Tuning the volume per atom of LaS (rock salt) by pressure

At which pressure does the volume per atom of LaS (rock salt) come to 25.39 Å³, within 0.03 Å³? Calculations with r2SCAN, run in the unnamed code, are used to settle this. The available settings are 0, 0.5, 1, 1.5 and 2 GPa, and runs at any other setting are not possible.

The search begins at 0 GPa, where the calculation gives 25.52 Å³. The latest result is too high. The next setting is taken from the side indicated by the fact that pressure lowers the volume per atom, so the search proceeds to 0.5 GPa, where the value is 25.37 Å³. This result lies within the tolerance around the target of 25.39 Å³, so the search stops here after two runs. An interpolation between the calculated points places the exact value of 25.39 Å³ at about 0.433 GPa.